Among 17 crystals that contain lead, the aim is a density of states near the Fermi level of 0.61 states/eV per atom (tolerance 0.02 states/eV per atom). Candidates are calculated one by one using PBE+D3(BJ) in CP2K 2026.2. The candidates and their mean nearest-neighbour distance, as obtained in earlier calculations, are:

\begin{tabular}{lrr}
\hline
candidate & structure & mean nearest-neighbour distance (Å) \\
\hline
LaPb3 & Cu3Au type & 3.477 \\
GePb3C2 & P3m1 & 2.376 \\
GeSnPbC & R3m & 2.366 \\
InPb2 & I4/mmm & 3.394 \\
CdPbTeSe & Amm2 & 2.856 \\
AlCuPbAs2 & Pmmm & 2.638 \\
GePb4C3 & Amm2 & 2.394 \\
Ge3Pb & P3m1 & 2.556 \\
NaPb3 & Cu3Au type & 3.440 \\
LiAlPbAs2 & Pmmm & 2.633 \\
SnPbTeO2 & I4mm & 2.464 \\
GePb4C3 & P-4m2 & 2.393 \\
GeSn2Pb3 & Imm2 & 2.824 \\
Ag2Pb3 & P-3m1 & 3.028 \\
NaPbAs & P4/nmm & 2.922 \\
GePbAs2 & P3m1 & 2.546 \\
AlAgPbAs2 & Pmmm & 2.677 \\
\hline
\end{tabular}

Guided by earlier results for crystals that contain lead, in which the density of states near the Fermi level is mostly higher where the mean nearest-neighbour distance is larger, the search proceeds accordingly. The first candidate is CdPbTeSe, with a density of states near the Fermi level of 0.13 states/eV per atom. To raise the result, the search moves to a larger mean nearest-neighbour distance with LaPb3 (3.477 Å), which gives 0.62 states/eV per atom. This crystal meets the target of 0.61 states/eV per atom within the tolerance, so the search stops here.